The aim is to find which of 13 crystals that contain tin has a band gap of 1.9 eV, within 0.1 eV. The band gap is calculated for one candidate at a time with LDA in GPAW 26.7.0. These calculations used structures relaxed in advance with PBEsol. The candidates and their known mean atomic mass are listed below.

```
candidate	structure	mean atomic mass (u)
NiSn4	Ccce	106.7
Si4SnC5	P3m1	29.1
WSnS4	Imma	71.8
Si3SnO8	P3	27.6
HfSnS4	Cmmm	70.9
BaSrSn2S6	P-6m2	65.5
Ni3Sn2Sb2	Cm	93.9
HfSi2SnO8	P3m1	40.1
ZrHfSn2O8	I-4	52.9
WSn2	P6_222	140.4
ZrHf2SnO8	Immm	57.9
Li8GeSnO8	Amm2	20.8
Sr2TiSnO6	P4/mmm	43.8
```

Among crystals that contain tin, earlier calculations indicate that those with a higher mean atomic mass generally have a smaller band gap, and the selection was made on this basis.

1. The first calculation, for HfSnS4, yields a band gap of 0.0 eV.
2. Since the result is too low, Si3SnO8 is chosen next for its lower mean atomic mass of 27.6 u. Its calculated value is 3.3 eV.
3. A linear estimate based on the two most recent results suggests a mean atomic mass near 46.0 u. Calculated next is Sr2TiSnO6, the nearest remaining at 43.8 u, giving 1.9 eV.

Its value lies within the tolerance, and it is thus the crystal sought.